### Finding the strain along [010] under uniaxial stress that gives TiMo2 (Fmmm) a prescribed transverse strain

The transverse strain of TiMo2 (Fmmm) is to be brought to -0.6 %, with a tolerance of 0.1 %, by varying the strain along [010] under uniaxial stress. All values are obtained from PBE calculations in VASP. It is assumed that runs are possible at -2, -1, +1 and +2 % and at no other settings.

At -2 %, the calculation yields 0.7 %.
The next setting is fixed by the observation that a crystal that is stretched in one direction usually shrinks across it. As the present value is too high, the run is made at -1 %. It gives 0.3 %.
A straight-line estimate from the last two runs gives approximately +1.2 %. The nearest possible setting, +1 %, is taken, and a value of -0.3 % results.
If the last two points are joined by a straight line, the target is met at roughly +2.0 %. At +2 %, the nearest setting that can be used, the result is -0.6 %.
The result agrees with the target within the tolerance, so the search is stopped after four runs.